A target density among crystals of space group P4/mmm

This search goes through 12 crystals of space group P4/mmm to find a density of 13.210 g/cm³, within 0.300 g/cm³. One candidate is calculated at a time, using PBE in GPAW.

For each candidate, the mean atomic mass is already available:

| candidate | mean atomic mass (u) |
|---|---|
| CoRu | 80.0 |
| CaZrAl2O6 | 28.1 |
| YPbPTe | 113.7 |
| Co2IrRu | 102.8 |
| SrZrAl2O6 | 32.9 |
| CrGa2Fe | 61.8 |
| TiAl6Mo | 38.2 |
| ZnPbSeS | 95.9 |
| BaZrAl2O6 | 37.9 |
| NbAu | 144.9 |
| CoRuSi2 | 54.0 |
| AlGaBi2 | 128.7 |

Previous results for crystals of space group P4/mmm suggest a link: a higher mean atomic mass mostly comes with a higher density. The choice of candidates follows this.

YPbPTe is calculated first. The result is 6.555 g/cm³. Since the value is too low, NbAu is chosen next for its higher mean atomic mass, 144.9 u. It gives 13.303 g/cm³. That matches the target of 13.210 g/cm³, so this is the crystal sought. The search stops here.